### Screening films with (101) faces for a given band gap

The aim is to find, among 10 films with (101) faces, one with a band gap of 1.18 eV (tolerance 0.20 eV). Each candidate is calculated in turn with r2SCAN in the unnamed code.

The table lists the mean nearest-neighbour distance of each candidate, taken from earlier calculations.

| candidate | crystal structure | film | mean nearest-neighbour distance (Å) |
|---|---|---|---|
| Ba3Lu2O6(101) | I4/mmm | 4.2 Å | 2.23 |
| CO2(101) | P4_12_12 | 9.9 Å | 1.30 |
| ZnPd(101) | – | 9 Å, Zn at the surface | 2.59 |
| Zr2Al(101) | I4/mcm | 8.5 Å | 2.81 |
| Zr4AgAu(101) | P4/mmm | 12.5 Å | 2.97 |
| LiCuS(101) | P4_2/mmc | 9.5 Å | 2.34 |
| Th4CuAg(101) | – | 9 Å, Ag at the surface | 2.96 |
| LaClO(101) | P4/nmm | 14.2 Å | 2.57 |
| ZrO2(101) | P4_2/nmc | 11.8 Å | 2.07 |
| Co2Sn3Bi(101) | – | 8 Å, Bi at the surface | 2.60 |

Among films with (101) faces, a larger mean nearest-neighbour distance has mostly gone with a smaller band gap in earlier results. The choice follows this. For Th4CuAg(101), the first candidate, the result is 0.00 eV. Since the value is too low, we pick Co2Sn3Bi(101) with its smaller mean nearest-neighbour distance (2.60 Å) and obtain 0.00 eV. Below the target, hence LiCuS(101) next, whose mean nearest-neighbour distance of 2.34 Å is smaller. Result: 1.17 eV. The target, 1.18 eV, is met within tolerance, so the search ends with this crystal after three runs.